**Finding the right biaxial strain in the (001) plane for a chosen minimum optical phonon frequency in LaH2 (fluorite)**

The question here is which biaxial strain in the (001) plane brings the minimum optical phonon frequency of LaH2 (fluorite) to 585.61 cm⁻¹, within 2.00 cm⁻¹. We answer it with SevenNet-0 calculations in SevenNet 0.13.0. Only 0, +1, +2 and +3 % are available as settings for the runs.

A first calculation at 0 % yields 612.88 cm⁻¹. The opening run sat at one end of the range of settings, and its value was too high. With only one direction left to explore, we move to +2 %, which produces 586.14 cm⁻¹. With this result inside the tolerance, the search is complete after two runs.